Calculations with PBEsol in Quantum ESPRESSO are used to find the strain along [001] under uniaxial stress at which Zn3CdTe2S2 (Cmm2) has a volume per atom of 24.822 Å³, to within 0.004 Å³. The choice is limited to 0, +0.5, +1 and +1.5 %, because runs were possible only at these settings.

The first run, at +1 %, gives 24.798 Å³. Up to this point the value was too low. It is known that stretching a crystal usually gives it more volume, so the search moved to +1.5 % and obtained 24.823 Å³. The result lies close enough to 24.822 Å³ to count as a match, and the search stopped here.